How the strain along [100] under uniaxial stress controls the lattice thermal conductivity at 300 K of B3PN2 (I-4m2)

The task is to find the strain along [100] under uniaxial stress at which B3PN2 (I-4m2) has a lattice thermal conductivity at 300 K of 152.62 W/(m K), to within 3.00 W/(m K), using calculations with PET-OMat-S in UPET 0.3.1. The calculations in this exercise can only be run at the following settings: 0, +1.5, +3 and +4.5 %.

As a starting point we take +1.5 %, and the result is 129.78 W/(m K). The result falls short of the target. To find out which way to move, we need a second run, at +4.5 %, and this one gives 92.94 W/(m K). Fitting a straight line through the last two runs, we expect the target at about −0.4 %, so the next run is at 0 %, the nearest possible setting. It gives 152.01 W/(m K). The result is within the accepted tolerance, so we can stop.